Density of HfO2 (P4_2/nmc) as a function of share of Hf replaced by Zr

The goal is the share of Hf replaced by Zr at which HfO2 (P4_2/nmc) has a density of 5.9 g/cm³, to within 0.2 g/cm³. Runs use MS0 in VASP 6.6.1. Runs are only possible at the settings 0, 25, 50, 75 and 100 %.

We start at 0 % and obtain 10.6 g/cm³.

25 % is tried next and gives 9.4 g/cm³. It was the only direction left, because the first run used an extreme setting and its value was too high.

A straight line through the last two runs reaches the target at about 98 %. The nearest available setting is 100 %, which gives 6.0 g/cm³.

This matches the target of 5.9 g/cm³ within tolerance. The search stops after three runs.